We search for the biaxial strain in the (0001) plane that brings the volume per atom of Si5SnC6 (P3m1) to 10.807 Å³ within 0.020 Å³, using PBE+D3 in CP2K 2026.2. The setup permits calculations at -2.4, -1.6, -0.8 and 0 % and at no other settings.

The search begins at 0 %, which gives 11.293 Å³. The current result is too high, and stretching a crystal usually gives it more volume. The search therefore tries -0.8 % next and obtains 11.135 Å³. A linear estimate from the last two results points to roughly -2.46 %, so the next run goes to -2.4 %, the closest available setting, and returns 10.816 Å³. This lies within the tolerance around the target of 10.807 Å³, so the search stops after three runs.